### Biaxial strain in the (001) plane as a means of adjusting the band gap of HfSiO4 (I4_1/amd)

The aim was to find the biaxial strain in the (001) plane that brings the band gap of HfSiO4 (I4_1/amd) to 5.504 eV, within 0.020 eV. The calculations used OFR2 in VASP. Only the settings -3, -1.5, 0, +1.5 and +3 % can be computed.

We started at -1.5 % and obtained 5.587 eV. Since one run alone gives no direction and the value was too high, a second run followed at +1.5 %. It yielded 5.364 eV. The last two runs define a straight line that meets the target at roughly -0.4 %. The nearest setting we could use was 0 %, and it gave 5.496 eV. This meets the tolerance. In total, the search required three runs.